A target mean nearest-neighbour distance among crystals of space group P-3m1 that contain sulfur

Question: which of 8 crystals of space group P-3m1 that contain sulfur has a mean nearest-neighbour distance of 2.56 Å, within 0.01 Å? The mean nearest-neighbour distance is calculated with r2SCAN+rVV10 in VASP, one candidate at a time. Known mean atomic mass of the candidates:

| candidate | mean atomic mass (u) |
|---|---|
| WSnSe2S2 | 87 |
| HfSeS | 97 |
| Sb4SeS | 100 |
| TiPtS4 | 62 |
| TiTaS4 | 60 |
| GaInS2 | 62 |
| HfPtSe2S2 | 99 |
| WSeS | 98 |

The choice is guided by earlier results for crystals of space group P-3m1 that contain sulfur: a higher mean atomic mass has mostly come with a larger mean nearest-neighbour distance.

The search starts with Sb4SeS, which gives 2.84 Å.

This is too high. The next candidate should have a lower mean atomic mass. TiPtS4, at 62 u, gives 2.41 Å.

To go up, the next choice is WSnSe2S2, whose mean atomic mass of 87 u is higher. It gives 2.55 Å.

That matches the target of 2.56 Å, so this is the crystal sought, found after three runs.